# A target defect formation energy: choosing among beryllium vacancies

To find which of 9 beryllium vacancies has a defect formation energy of 1.58 eV, within 0.10 eV, we run PET-OMat-S calculations in UPET on one candidate at a time.

Earlier calculations give the outward shift of the neighbours of each candidate:

```
candidate	crystal structure	defect	mean outward shift of neighbours (Å)
Be3Cd3SeS5	P3m1	Be vacancy (site 3 of 3), cell of 35 atoms	0.353
Zn2BeHgTe4	Pm	Be vacancy, cell of 31 atoms	0.042
BeGeAs2	P3m1	Be vacancy, cell of 35 atoms	0.006
TiVBe4	F-43m	Be vacancy, cell of 23 atoms	0.039
YNbBe2Si2	P-3m1	Be vacancy, cell of 23 atoms	-0.138
BeCo2Si	Heusler	Be vacancy, cell of 31 atoms	0.005
Be5Pd	Imm2	Be vacancy (site 3 of 3), −0.5% biaxial strain in the (110) plane, cell of 35 atoms	-0.063
Be3Cu	C2/m	Be vacancy (site 1 of 3), cell of 23 atoms	-0.032
ZnBe3O4	Amm2	Be vacancy (site 2 of 2), cell of 31 atoms	0.303
```

Earlier results for beryllium vacancies show that those with a larger outward shift of the neighbours mostly have a higher defect formation energy. We use this to guide the choice.

1. Candidate one is the Be vacancy in TiVBe4, and its defect formation energy is 2.15 eV.
2. Too high. We pick a crystal with a smaller outward shift of the neighbours, the Be vacancy in BeCo2Si (0.005 Å), and get 1.22 eV.
3. The last two results give a linear estimate of about 0.018 Å for the outward shift of the neighbours. Of the remaining crystals, the Be vacancy in BeGeAs2, at 0.006 Å, is nearest, and it gives 2.10 eV.

The search ends here without a match. From the results so far and the search rule, the crystal we want should have an outward shift of the neighbours between 0.005 Å and 0.006 Å, but none of the untried candidates falls in that range. The closest result was that of the Be vacancy in BeCo2Si, at 1.22 eV.